### Tuning the mean nearest-neighbour distance of ScHf5 (P-62m) through the pressure

The aim is to find the pressure at which the mean nearest-neighbour distance of ScHf5 (P-62m) reaches 3.105 Å, within 0.002 Å. Calculations with PBE in GPAW are used to answer this. Only the settings 0, 1, 2, 3 and 4 GPa were available for the runs.

A first calculation at 0 GPa returns 3.134 Å.

At this point the result is too high. It is known that pressure usually brings the atoms closer together. This points the search toward 1 GPa, where the value is 3.124 Å.

According to a straight line through the previous two runs, the target lies at about 2.9 GPa. At 3 GPa, the setting closest to this, the calculation gives 3.105 Å.

This meets the target of 3.105 Å within the tolerance, so the search stops after three runs.